At what strain along [001] under uniaxial stress does the volume per atom of Ni4SiGe3 (Pmn2_1) come to 12.897 Å³, within 0.010 Å³? This is settled by calculations with VASP using PBEsol. It should be kept in mind that the available settings are limited to -3, -1.5, 0, +1.5 and +3 %.

The first run, at -1.5 %, gives 12.725 Å³.

The result so far was too low, and since stretching a crystal usually gives it more volume, the next run used +1.5 %, which gave 12.853 Å³.

On a linear estimate the target lies at about +2.5 %, and at +3 %, the nearest setting available, one obtains 12.894 Å³.

This value is within the tolerance of the target, so no further runs were needed, and the search was complete after three runs.